The aim is to identify which of 13 crystals of space group P3m1 has a density of 4.18 g/cm³ within 0.10 g/cm³. Candidates are calculated one after another with PBE in VASP.

The candidates are listed below together with their mean atomic mass, which is known beforehand.

| candidate | mean atomic mass (u) |
|---|---|
| Sr2GaIn2Pb | 113.63 |
| LaLuS3 | 82.01 |
| VWC | 82.26 |
| GaIn2BBi4 | 143.26 |
| B2SbP3 | 39.38 |
| YAl2BN4 | 26.21 |
| In2AsP | 83.88 |
| Zn3HgS4 | 65.62 |
| Zn3CdTe4 | 102.37 |
| NaLiS2 | 23.51 |
| In3SbP2 | 88.03 |
| Si5Ge6Sn | 57.91 |
| Mg2Co3HgO6 | 43.50 |

Candidates are selected using a trend found in earlier results for crystals of space group P3m1: those with a higher mean atomic mass mostly have a higher density.

A first calculation is made for VWC, yielding 11.59 g/cm³. This result is above the target, so a crystal with a lower mean atomic mass is taken next: NaLiS2, whose mean atomic mass is 23.51 u. It gives 1.97 g/cm³. Drawing a straight line through the last two points, the target should sit near a mean atomic mass of 37.01 u. B2SbP3 is nearest among those left, with 39.38 u, and comes out at 4.10 g/cm³. The target is thereby met within the tolerance, and this crystal is taken as the one looked for.